Question: which biaxial strain in the (001) plane gives TiC (rock salt) a strain normal to the plane of 1.246 %, to within 0.100 %? Runs with tblite at the GFN1-xTB level settle it. We can run at -1.6, -0.8, +0.8 and +1.6 % and at no other setting.

A first calculation at +1.6 % yields -1.171 %. The value so far is too low. Since a crystal that is stretched in a plane usually gets thinner across it, the next setting is -0.8 %, which gives 0.630 %. A straight line through the last two runs reaches the target near -1.62 %. The nearest available setting, -1.6 %, gives 1.288 %. That is within tolerance, so no further run is needed. The search took three runs.